**Crystals that contain tungsten: search for a crystal with the required density of states near the Fermi level**

Calculations with HSE06 in VASP were run one candidate at a time to find which of 9 crystals that contain tungsten gives a density of states near the Fermi level of 0.439 states/eV per atom within 0.010 states/eV per atom. Structural relaxation had been done separately, with r2SCAN.

Known values of the mean atomic mass for the candidates are tabulated below.

| candidate | structure | mean atomic mass (u) |
|---|---|---|
| InW6Sn | Pm-3 | 167.07 |
| TiWSiC | R3m | 67.95 |
| WAs2 | Cmc2_1 | 111.23 |
| W2Si | P-31m | 131.92 |
| VWB2 | Amm2 | 64.10 |
| WMoSi2C4 | P3m1 | 48.00 |
| PtW3 | Pm-3n | 186.65 |
| NbW | Cmmm | 138.37 |
| W2Ge | P-31m | 146.77 |

Earlier results for crystals that contain tungsten showed that those with a higher mean atomic mass mostly had a higher density of states near the Fermi level. This trend was used to choose the next candidate.

1. The search started with WAs2, which gave 0.118 states/eV per atom.
2. Since the value fell short of the target, PtW3 was chosen for its higher mean atomic mass of 186.65 u. The result was 0.667 states/eV per atom.
3. A linear estimate from the last two results placed the target near a mean atomic mass of 155.33 u. The closest remaining candidate, W2Ge at 146.77 u, returned 0.339 states/eV per atom.
4. The last two results, joined by a straight line, indicated a mean atomic mass of roughly 158.93 u. The next candidate was InW6Sn (167.07 u), giving 0.417 states/eV per atom.

Result: no crystal found. The rule used for the search, together with the results obtained, indicated a mean atomic mass between 167.07 u and 186.65 u. None of the candidates not yet tried lay within those limits. The closest was InW6Sn, at 0.417 states/eV per atom. In total, four runs were made.